The question here is at which pressure the density of states near the Fermi level of Al2Ni2CuRu (P-4m2) reaches 0.749 states/eV per atom, within 0.007 states/eV per atom. We'll answer it with TPSS calculations in VASP 6.6.1. All structures had already been relaxed with PBEsol before these calculations. We can only run it at 0, 5, 10 and 20 GPa, so those are the settings to pick from.

Our first run is at 5 GPa, and it comes out at 0.789 states/eV per atom. That's too high, and from one run we can't tell which way to go, so we try 20 GPa. It gives 0.731 states/eV per atom. The target lies between the results at 5 GPa and 20 GPa, so we try 10 GPa, which sits between them. It gives 0.766 states/eV per atom. At this point there's nothing left to try: 10 GPa and 20 GPa are neighbours, 0.749 states/eV per atom lies between their results, and both are outside the tolerance. The nearer one is 10 GPa, giving 0.766 states/eV per atom. A linear estimate places the target at about 14.9 GPa.

The table below lists every run described so far, in the order it was made.

```
pressure (GPa),DOS within 0.2 eV of the Fermi level (states/eV per atom)
5,0.789
20,0.731
10,0.766
```